For In2Au (antifluorite) I look for the pressure that brings the linear thermal expansion coefficient at 300 K to 12.58 ×10⁻⁶/K, give or take 0.20 ×10⁻⁶/K, using PBEsol in VASP. The settings available to me are 0, 1, 2, 3 and 4 GPa, and no others.

First run at 0 GPa: 17.07 ×10⁻⁶/K. With the first run at an end of the range and its value too high, only settings on one side remain. I tried 1 GPa and got 15.68 ×10⁻⁶/K.

A straight line through the last two runs reaches the target at about 3.2 GPa. The nearest available setting is 3 GPa, which gives 13.58 ×10⁻⁶/K. From a straight line through the last two runs the target should lie at about 4.0 GPa. At 4 GPa, the closest I can use, I get 12.70 ×10⁻⁶/K. That is inside the tolerance, and I need no further runs.